Among 14 sheets that contain platinum, we seek one whose ionisation energy is 5.762 eV within 0.040 eV, calculating candidates one by one with r2SCAN+D3(BJ) in VASP. The band gap of every candidate is already known from previous calculations. The values are as follows.

```
candidate           form  band gap (eV)
PtSnS4      single layer          1.452
PtSeS           4 layers          0.544
HfPtS4          2 layers          1.165
PtO2            2 layers          1.811
Pt2Sn3S10   single layer          2.005
Pt2SnSe4S2      2 layers          1.479
PtSe2           3 layers          0.384
Pt2Se3S     single layer          1.647
PdPt3S8     single layer          1.438
PtSnSe2S2   single layer          1.459
HfPt2S6         2 layers          1.538
ZrPtSn2Se8      2 layers          0.664
PtSn2S6     single layer          1.740
Zr2PtSnS8       2 layers          1.390
```

Which candidate to try is decided with reference to sheets that contain platinum, for which earlier work shows that a larger band gap is mostly accompanied by a higher ionisation energy.

We begin with Zr2PtSnS8, which gives 6.766 eV. The value lies above the target, and PtSeS, whose band gap of 0.544 eV is smaller, is tried next. The result is 5.762 eV. This is the crystal that was looked for, and no further candidates need be examined.